Tuning of AlWO4 (Cmmm) toward a target density by means of the strain along [010] under uniaxial stress

The question addressed here is which strain along [010] under uniaxial stress yields a density of 7.711 g/cm³ for AlWO4 (Cmmm), within 0.007 g/cm³. It is answered by HSE06 calculations in the unnamed plane-wave code. The set of settings for which runs are possible is limited to -1.5, -0.75, 0, +0.75 and +1.5 %.

Starting at -1.5 %, the calculation yields 7.793 g/cm³.

The last value was found to be too high. This points to the side of -0.75 %, because stretching a crystal usually lowers its density, and a value of 7.760 g/cm³ was obtained with that setting.

The change moved the result towards the target without reaching it, so the setting is advanced further to +0.75 %. This gives 7.691 g/cm³.

The straight line through the two latest values crosses the target at roughly +0.32 %. Accordingly, 0 % is chosen as the nearest available setting, and 7.726 g/cm³ is obtained.

The results for 0 % and +0.75 %, two adjacent settings, lie on either side of 7.711 g/cm³, and both lie outside the tolerance. 0 % gives the closest value, 7.726 g/cm³. A linear estimate between the two results places the target at about +0.32 %.